The question is at which strain along [0001] under uniaxial stress the volume per atom of PbTe (NiAs type) reaches 34.09 Å³, within 0.01 Å³. Calculations with PBEsol in ABINIT answer it. Values can be obtained at -2, -1, 0, +1 and +2 %, but not in between.

The search starts at 0 %. This gives 33.99 Å³. The result so far is too low. Since stretching a crystal usually gives it more volume, the next setting is +1 %. It gives 34.05 Å³. A linear estimate from the last two runs puts the target near +1.7 %. The closest available setting is +2 %, which gives 34.09 Å³. This lies close enough to the target of 34.09 Å³. The search stops after three runs.

Every run described so far appears in the table below, in the order in which it was done.

\begin{tabular}{lr}
\hline
strain (\%) & volume per atom (Å³) \\
\hline
0 & 33.99 \\
1 & 34.05 \\
2 & 34.09 \\
\hline
\end{tabular}